**Finding the thickness of a film with (100) faces that gives HfO2 (P4_2/nmc) a chosen ionisation energy**

Using rev-vdW-DF2 in VASP, we search for the thickness of a film with (100) faces at which the ionisation energy of HfO2 (P4_2/nmc) comes to 6.05 eV, allowing a deviation of 0.01 eV. The crystal structures used here come from an earlier relaxation with PBE. The calculations cover only the settings 3.6, 7.2, 10.8 and 14.4 Å.

At 3.6 Å, the starting point, the calculation yields 6.42 eV. With the first run at the outermost setting and its value too high, all remaining settings lie on a single side. The calculation therefore continues with 10.8 Å, which yields 6.05 eV. This meets the target 6.05 eV within the tolerance and ends the search after two runs.